The task is to find the pressure for which the density of ScInSi2O7 (C2) equals 4.340 g/cm³, allowing 0.010 g/cm³. Runs are done with PBEsol in GPAW 26.7.0. Only 0, 3, 6 and 12 GPa can be run, and nothing else is available.

First run at 0 GPa: 4.187 g/cm³. 6 GPa next, because the value is too low and pressure raises the density. Result: 4.338 g/cm³. Inside the tolerance, so search finished. Total: two runs.